Which of 14 crystals that contain rhodium has a density of 7.581 g/cm³, to within 0.500 g/cm³? We calculate the density with PBE in the unnamed code, one candidate at a time. The table below lists the mean atomic mass of each candidate, which is already known.

\begin{tabular}{lrr}
\hline
candidate & structure & mean atomic mass (u) \\
\hline
Co8CuPd3Rh3Ru & P1 & 79 \\
NaRh2 & I4/mmm & 76 \\
CsRh2 & cubic Laves & 113 \\
RhIr2 & P-6m2 & 162 \\
Y2RhC3 & P6/mmm & 53 \\
TlRh2 & fluorite & 137 \\
Rh2Ir & P6\_3/mmc & 133 \\
InRh & CsCl type & 109 \\
RhSb & CsCl type & 112 \\
ScIn3Rh & Pm-3m & 98 \\
RhIr2 & CdI2 type & 162 \\
ZnRhSe3 & cubic perovskite & 81 \\
RhGe2 & P6/mmm & 83 \\
RhH2 & P6\_3/mmc & 35 \\
\hline
\end{tabular}

We let earlier results for crystals that contain rhodium guide the choice. In those, a higher mean atomic mass mostly came with a higher density. The first candidate is RhH2, and its density comes out as 5.470 g/cm³. Since we are below the target, we choose a crystal with a higher mean atomic mass. Y2RhC3, at 53 u, gives 5.335 g/cm³. The result for Y2RhC3 moved away from the target, against the rule of thumb, so the mean atomic mass is not all that counts. We continue the search. We fall short of the target, so the next candidate is Co8CuPd3Rh3Ru, with a higher mean atomic mass of 79 u. Its result is 10.268 g/cm³. A straight line through the last two results puts the target at a mean atomic mass of about 65 u. Among the crystals left, NaRh2 comes nearest, with 76 u, and it gives 7.548 g/cm³. The search is finished, since this crystal comes close enough to 7.581 g/cm³. It took four runs.